We looked for the strain along [001] under uniaxial stress that brings the mean nearest-neighbour distance of V3Co (Pm-3n) to 2.3441 Å (tolerance 0.0010 Å), calculating with HSE06 in the unnamed plane-wave code. We can carry out calculations at -3, -2, -1 and 0 %, and at no other settings.

Starting at 0 %, we obtain 2.3620 Å. The value so far is too high. Since stretching a crystal usually moves its atoms apart, the next run uses -2 %, which gives 2.3440 Å. That meets the tolerance, and the search finishes after two runs.